We want the biaxial strain in the (001) plane at which FeHSe2 (Pnnm) has a strain normal to the plane of 1.3 %, with a tolerance of 0.1 %. Each run is a PBE calculation in Quantum ESPRESSO 7.5. For this question, the set of allowed settings is fixed: -2, -1, +1 and +2 %.

The first setting tried is −1 %, which gives 0.6 %. At this point the result is too low. It is known that a crystal that is stretched in a plane usually gets thinner across it. Applying this, the next setting is −2 %, and the run gives 1.3 %. This lies within the tolerance around the target, and the search is complete after two runs.